Using the unnamed code with rVV10, lattice parameter a is calculated candidate by candidate to find which of 13 crystals of space group P4mm reaches 5.3596 Å within 0.0500 Å. Known values of mean atomic mass for all candidates are given in the following table.

```
candidate  mean atomic mass (u)
SrSnO2                       60
ZnSnO2                       54
HfCdCu2O4                    60
CdPbSe2                     119
GeSnO2                       56
MgGeSe2                      64
MgSnO2                       44
CaSnO2                       48
Sr2GeSnF8                    43
ZnGeSe2                      74
BaSnO2                       72
GeSnS2                       64
ZnFeO2                       38
```

Guided by earlier results for crystals of space group P4mm, in which a higher mean atomic mass mostly accompanies a larger lattice parameter a, the search picks candidates accordingly.

1. The first candidate, GeSnO2, gives a lattice parameter a of 3.7731 Å.
2. Since the value is too low, ZnGeSe2 is tried next, having a higher mean atomic mass of 74 u. It yields 5.0178 Å.
3. A higher mean atomic mass is needed, and CdPbSe2 (119 u) is calculated next, returning 5.3652 Å.

Matching the target of 5.3596 Å, this crystal is the one sought, found after three runs.